Searching sheets that contain chlorine for a target work function

The question is which of 10 sheets that contain chlorine has a work function of 5.98 eV within 0.06 eV. To answer it, we calculate the work function with rev-vdW-DF2 in VASP 6.6.1, taking the candidates one by one. Earlier calculations provide the mean nearest-neighbour distance for each of the candidates, and we collect these values in the table that follows.

| candidate | form | mean nearest-neighbour distance (Å) |
|---|---|---|
| TiCl3 | single layer | 2.41 |
| YCl | single layer | 2.76 |
| TiFeCl6 | single layer | 2.37 |
| VCl3 | single layer | 2.37 |
| VClO | single layer | 2.08 |
| TiClO | 2 layers | 2.13 |
| FeClO | 2 layers | 2.05 |
| FeCuCl4 | 2 layers | 2.39 |
| In2SbCl | 2 layers | 2.82 |
| FeNiCl4 | single layer | 2.41 |

Within sheets that contain chlorine, earlier results show that a smaller work function is mostly found together with a larger mean nearest-neighbour distance, and we let this guide the choice.

The search opens with FeNiCl4, whose calculated work function is 5.86 eV. To raise the result, a candidate with a smaller mean nearest-neighbour distance is selected: TiFeCl6 (2.37 Å), giving 5.97 eV. This crystal thus meets the target of 5.98 eV within the tolerance, and the search is complete after two runs.